The search concerns PbTe (rock salt): which pressure gives a density of 8.48 g/cm³, within 0.03 g/cm³? It is carried out with PBEsol in VASP. No settings other than 0, 1, 2 and 3 GPa are available for runs.

At 0 GPa, the first result is 8.32 g/cm³. So far the result is too low. It is known that pressure raises the density. The next setting was therefore 1 GPa, which gave 8.50 g/cm³. This is within the tolerance of the target, and the search ends. For exactly 8.48 g/cm³, interpolation gives about 0.89 GPa.